This section asks one question. What biaxial strain in its plane gives GeSe (single layer) an electron affinity of 3.235 eV, within 0.007 eV? Runs with r2SCAN in VASP settle it. All structures were first relaxed with LDA. The calculations here used those structures. We can compute results at 0, +0.5, +1 and +1.5 %, and at no other setting.

We start at 0 %. The result is 3.191 eV.

The search started from an extreme setting. That run gave a value that was too low. All remaining settings therefore lie on one side. The next choice was +1 %, which gave 3.286 eV.

A straight line through the last two runs reaches the target at about +0.46 %. The nearest available setting is +0.5 %. It gives 3.238 eV.

The result lies within the tolerance. No further runs are needed.